# Finding a wanted mean nearest-neighbour distance among crystals of space group C2/m

Here the question is which of 12 crystals of space group C2/m has a mean nearest-neighbour distance of 3.20 Å, within 0.03 Å. To answer it, I calculate the mean nearest-neighbour distance with HSE06 in VASP, one crystal at a time.

As a guide, here is the known mean atomic mass of each candidate.

```
candidate,mean atomic mass (u)
Ca2LaRuO6,41.61
SrCa2Te3,91.76
Mg2TiGeO6,26.51
Ba2LaTaO6,69.05
MgVO2,26.81
Sc5GaN6,31.55
Y2Cu3BiO6,56.12
MgVS2,34.84
Sc2Ge2O7,31.56
BaBiO3,78.86
Ca2HgC3N6,33.40
Mg2GeSnO6,33.59
```

Earlier results for crystals of space group C2/m show that those with a higher mean atomic mass mostly have a larger mean nearest-neighbour distance. I use this to guide my choice.

First I calculate Y2Cu3BiO6, which gives 1.95 Å.

Too low, so the next candidate should have a higher mean atomic mass. I pick SrCa2Te3, with 91.76 u, which gives 3.21 Å.

So this is the crystal the search was after, and I stop here.